Screening crystals that contain selenium for band gap

This section identifies which of 9 crystals that contain selenium has a band gap of 0.39 eV, within 0.09 eV. The band gap is calculated for one candidate at a time with MS2 in VASP 6.6.1. All structures had been relaxed with r2SCAN prior to the calculations reported here. The mean atomic mass of each candidate is already known and is listed below.

```
candidate           mean atomic mass (u)
Pb2SeS (P4/mmm)                      131
MgAl2Se4 (I-42m)                      56
Cd5Te2Se3 (R-3m)                     105
Tl3AsSe2S (Cm)                       125
Zn4Te3Se (P-4m2)                      90
Cu2HgSiSeS3 (Cm)                      66
Mg2PbSe2S (Cmc2_1)                    74
Zn3Te2Se (Imm2)                       88
ZnPbSe2 (I4/mcm)                     108
```

Earlier results for crystals that contain selenium show that those with a higher mean atomic mass mostly have a smaller band gap. This trend guides the choice of candidates.

The search begins with Tl3AsSe2S, whose band gap comes out as 0.83 eV. A result above the target calls for a crystal with a higher mean atomic mass. The next candidate, Pb2SeS (131 u), gives 0.38 eV. This crystal thus meets the target of 0.39 eV within the tolerance and ends the search after two runs.